Using PBE in SIESTA 5.4.2, we search for the biaxial strain in the (001) plane that gives V (bcc) a Fermi velocity of 4.135 ×10⁵ m/s, within 0.004 ×10⁵ m/s. The calculations used crystal structures that had been relaxed beforehand with PBEsol. At settings other than -1, -0.5, 0, +0.5 and +1 %, no runs could be done.

The first run, at 0 %, gives 4.114 ×10⁵ m/s. This lies below the target. To find out which way to go, a second run is made at +0.5 %, and it gives 4.088 ×10⁵ m/s.

A linear estimate from the last two runs puts the target at about −0.40 %, so the next run is at −0.5 %, the nearest setting available. It gives 4.125 ×10⁵ m/s. From a straight line through the last two runs, the target should be reached near −0.77 %. The run at −1 %, the nearest available setting, gives 4.134 ×10⁵ m/s. This meets the target within the tolerance, which ended the search.